Which biaxial strain in its plane gives Bi2S3 (single layer) an ionisation energy of 6.406 eV, within 0.005 eV? Runs with PBEsol in ABINIT 10.8.3 are used to find it. Runs are available only at 0, +1.2, +2.4 and +3.6 %.

The first setting is +3.6 %. It gives 6.517 eV. The starting setting was the most extreme one available. Its value exceeded the target. Settings on the far side do not exist, so the search moved the other way. With +2.4 %, the value is 6.486 eV. A linear estimate from the last two runs puts the target near -0.7 %. The closest setting is 0 %, which gives 6.409 eV. This is within the tolerance of the target, so the search stops.